Finding the biaxial strain in the (100) plane at which LaLuO3 (P2_1/m) reaches a given minimum direct gap

Using PBEsol in VASP, we search for the biaxial strain in the (100) plane at which the minimum direct gap of LaLuO3 (P2_1/m) lies within 0.008 eV of 3.880 eV. In this exercise the calculations can be carried out only at the settings -1.2, 0, +1.2 and +2.4 %, so the answer must be chosen from among these values.

Starting at 0 %, we find 4.026 eV. Because the value is too high and one point fixes no direction, we take a second point at +1.2 %, where we find 3.944 eV.

If the last two results are joined by a straight line, the target falls at about +2.1 %. We calculate at +2.4 %, the available setting nearest to it, and get 3.876 eV. Since this is close enough to the target of 3.880 eV, no further runs are needed.